**Searching crystals of space group C2/m for a wanted maximum zone-centre phonon frequency without LO shift**

The question was which of 14 crystals of space group C2/m had a maximum zone-centre phonon frequency without LO shift of 3844 cm⁻¹, within 30 cm⁻¹. We calculated the maximum zone-centre phonon frequency without LO shift one candidate at a time, with r2SCAN+D3(BJ) in the unnamed code.

The table shows the mean nearest-neighbour distance of the candidates, as found in earlier calculations.

```json
[
  {"candidate": "GaSe", "mean nearest-neighbour distance (Å)": 2.4359},
  {"candidate": "As2Se3", "mean nearest-neighbour distance (Å)": 2.4813},
  {"candidate": "KSn2BiO6", "mean nearest-neighbour distance (Å)": 2.0781},
  {"candidate": "MgSb2O6", "mean nearest-neighbour distance (Å)": 1.9275},
  {"candidate": "Si3GeO8", "mean nearest-neighbour distance (Å)": 1.7696},
  {"candidate": "Y2Si2O7", "mean nearest-neighbour distance (Å)": 1.7373},
  {"candidate": "Si3CO8", "mean nearest-neighbour distance (Å)": 1.6478},
  {"candidate": "SbBr3O", "mean nearest-neighbour distance (Å)": 2.3970},
  {"candidate": "Ba2LaTaO6", "mean nearest-neighbour distance (Å)": 2.1741},
  {"candidate": "ZnCdCl4", "mean nearest-neighbour distance (Å)": 2.4965},
  {"candidate": "MgZnH4O4", "mean nearest-neighbour distance (Å)": 1.1863},
  {"candidate": "GaTe", "mean nearest-neighbour distance (Å)": 2.5391},
  {"candidate": "TaBr3O", "mean nearest-neighbour distance (Å)": 2.3403},
  {"candidate": "BiBr", "mean nearest-neighbour distance (Å)": 2.9398}
]
```

The choice followed earlier results for crystals of space group C2/m. In these, the maximum zone-centre phonon frequency without LO shift was mostly lower where the mean nearest-neighbour distance was larger.

1. We started with As2Se3. It gave 252 cm⁻¹.
2. That was too low. So a crystal with a smaller mean nearest-neighbour distance came next: MgZnH4O4, with 1.1863 Å. It gave 3825 cm⁻¹.

That result lay within the tolerance. This was the crystal looked for, found after two runs.